Question: which of 10 crystals that contain aluminium has a bulk modulus of 133 GPa, within 5 GPa? The bulk modulus is calculated with PBEsol in VASP, one candidate at a time. For each candidate, the volume per atom from earlier calculations is as follows.

```
candidate,volume per atom (Å³)
Al4GaAs3P2 (I-4m2),21.8
AlMo (Cmmm),14.9
Al5Ag (C2/m),16.3
BaMgAl3 (I-4m2),24.4
Sc5AlN6 (R32),12.7
AlIn3Sb2P2 (Amm2),28.4
Al2Ru (antifluorite),16.4
AlGaIn2Sb4 (P-42m),31.7
TiAl2 (Cmcm),15.8
AlGa2InSb3P (Pm),27.9
```

For crystals that contain aluminium, earlier results indicate that the bulk modulus is mostly lower when the volume per atom is larger. This is used to select candidates.

The first candidate is Sc5AlN6. Its bulk modulus comes out as 174 GPa.

This is too high, so a crystal with a larger volume per atom is next: Al2Ru, with a volume per atom of 16.4 Å³. It gives 135 GPa.

This meets the target within the tolerance, and the search among the crystals ends here.